For WO3 (P-42_1m), which biaxial strain in the (001) plane brings the minimum direct gap to 1.642 eV, within 0.040 eV? We calculate it with PBE, using VASP 6.6.1. Any run has to use one of -1.2, 0, +1.2 and +2.4 %. Settings in between are not available.

At 0 % the result is 1.204 eV. The value falls short, but one run gives no direction. At -1.2 % we get 0.922 eV. Fit a straight line to the last two results and the target lands at roughly +1.9 %. At +2.4 %, the nearest setting, we get 1.746 eV. With the target between 0 % and +2.4 %, we pick +1.2 % in the middle range and get 1.545 eV. So the search ends without a match. +1.2 % and +2.4 % are adjacent settings that bracket 1.642 eV, but neither is close enough. Of the two, +1.2 % is closer, giving 1.545 eV. A linear estimate puts the crossing at about +1.8 %.